# Search among point defects in crystals that contain tin for a target change in volume per atom

We searched 13 point defects in crystals that contain tin for one with a change in volume per atom of -2.052 % (within 0.200 %). Candidates were calculated one after another with r2SCAN+D3(BJ) in VASP 6.6.1.

Each candidate's distance to the site's neighbours had been calculated earlier. These values are given below.

| candidate | crystal structure | defect | mean distance to neighbours (Å) |
|---|---|---|---|
| Sn2Te2SeS | P3m1 | 25% Bi | 2.915 |
| TaSnSe2S2 | Pm | Sb-doped, cell of 24 atoms | 2.926 |
| TaSn2SeS5 | P3m1 | I-doped, cell of 36 atoms | 2.950 |
| PtSn2S6 | C2/m | Br-doped, cell of 27 atoms | 2.800 |
| Sn2SeS3 | P3m1 | 16.7% Bi | 2.928 |
| Sn2Se3S | Pc | 12.5% Sb | 2.715 |
| ZnSnTe2 | R3m | Cu-doped, cell of 28 atoms | 2.508 |
| TiSn2Se6 | P-3m1 | 25% In | 2.722 |
| HfSnS4 | P3m1 | Cl-doped, cell of 24 atoms | 2.653 |
| TiSn2Se3S3 | P3m1 | 12.5% Bi | 2.739 |
| Sn4TeS7 | P3m1 | 25% Al | 2.430 |
| Ge6SnC | P3m1 | In-doped, cell of 32 atoms | 2.360 |
| CdSnSb2 | I-42d | 25% In, +0.75% biaxial strain in the (001) plane | 2.813 |

Earlier results had shown that, for point defects in crystals that contain tin, the distance to the site's neighbours and change in volume per atom mostly rise together, a larger distance to the site's neighbours going with a larger change in volume per atom. This informed the choice.

The search began with CdSnSb2 with 25% In. Its change in volume per atom was -0.200 %. The value was above the target. We moved to a smaller distance to the site's neighbours and took Cl-doped HfSnS4 (2.653 Å), which gave -0.593 %. This was too high, so a crystal with a smaller distance to the site's neighbours came next: Cu-doped ZnSnTe2, whose distance to the site's neighbours is 2.508 Å. It gave -2.101 %. That matched the target of -2.052 %, and no further crystals were checked.